For Pt (fcc), I want the thickness of a film with (001) faces that puts the mean nearest-neighbour distance at 2.7878 Å, within 0.0010 Å. The runs use PBE in CP2K. Only the settings 6, 9.9, 13.9 and 17.9 Å can be calculated here.

At 9.9 Å, the first result is 2.7807 Å. The result lies below the target, but the direction is not yet clear from one run, so I try 6 Å. That gives 2.7659 Å. The direction was wrong. At 13.9 Å, on the other side, I get 2.7880 Å. This result is within the tolerance, which ends the search after three runs.

The table below lists all runs described above, in the order I made them.

| thickness (Å) | mean nearest-neighbour distance (Å) |
|---|---|
| 9.9 | 2.7807 |
| 6 | 2.7659 |
| 13.9 | 2.7880 |